One at a time, 11 crystals that contain gallium are calculated with rVV10 in VASP until one shows a density of states near the Fermi level of 0.25 states/eV per atom, within 0.01 states/eV per atom. Listed below is the mean nearest-neighbour distance of each candidate, taken from earlier calculations.

| candidate | structure | mean nearest-neighbour distance (Å) |
|---|---|---|
| Ti4AlGaC2 | P-6m2 | 2.307 |
| Ga2GeTe4 | R3m | 2.846 |
| GaInSbN | R3m | 2.266 |
| AlGaSbN | R3m | 2.135 |
| AlGaIn2Se4 | I-42m | 2.646 |
| ScGaGe2Te5 | P3m1 | 2.874 |
| Ga2PN | P-6m2 | 2.128 |
| GaGe2SbTe5 | P3m1 | 2.971 |
| Ga2Ge2Te5 | P-3m1 | 2.889 |
| GaB3Sb2N2 | Pmm2 | 1.712 |
| V3Ga | Pm-3n | 2.471 |

For crystals that contain gallium, earlier results indicate that the density of states near the Fermi level is mostly higher where the mean nearest-neighbour distance is larger. The search uses this as a guide.

1. The search starts with GaB3Sb2N2, which gives 0.12 states/eV per atom.
2. That is too low, so a crystal with a larger mean nearest-neighbour distance comes next: Ga2PN, whose mean nearest-neighbour distance is 2.128 Å. It gives 0.12 states/eV per atom.
3. Too low a result calls for a larger mean nearest-neighbour distance, and GaInSbN, with 2.266 Å, gives 0.25 states/eV per atom.

Since this is within the tolerance of the target value, this crystal is the one that was looked for, found after three runs.